Which of 11 crystals that contain gallium reaches a minimum optical phonon frequency of 146.1 cm⁻¹, within 4.0 cm⁻¹? To answer this, the minimum optical phonon frequency is computed with PET-OMAD-S+D3(BJ) in UPET 0.3.1 for one candidate at a time. The table below lists the mean nearest-neighbour distance of each candidate, as known from earlier calculations.

| candidate | structure | mean nearest-neighbour distance (Å) |
|---|---|---|
| Sc2GaIn2N5 | R3m | 2.2094 |
| AlGa2InAs4 | P-4m2 | 2.4571 |
| Y2Al3GaN6 | P3m1 | 2.1315 |
| GaBN2 | P-4m2 | 1.6944 |
| Sc5GaIn2N8 | Cm | 2.1929 |
| YAl2GaN4 | P-42m | 1.9585 |
| Sc2AlGa2N5 | R3m | 2.1161 |
| ScAl4GaN6 | Cm | 1.8980 |
| Al4Ga2AsP5 | Cm | 2.3466 |
| Al2Ga5InS8 | P3m1 | 2.3369 |
| GaIn2N3 | Imm2 | 2.0082 |

For crystals that contain gallium, a larger mean nearest-neighbour distance has mostly been found together with a lower minimum optical phonon frequency in earlier results. The search uses this to decide which candidate to calculate next.

The search starts with Sc5GaIn2N8, and the calculation gives 107.2 cm⁻¹. With the last result too low, Y2Al3GaN6 is chosen next for its smaller mean nearest-neighbour distance of 2.1315 Å. Its calculation gives 77.2 cm⁻¹. Here the rule of thumb fails: Y2Al3GaN6 moves the result away from the target, showing that the mean nearest-neighbour distance alone does not determine it. The workflow continues with another candidate. Since the result lies below the target, a crystal with a smaller mean nearest-neighbour distance is taken next: YAl2GaN4, at 1.9585 Å, which gives 143.5 cm⁻¹. With this value the crystal meets the requirement, and no further candidates need to be calculated.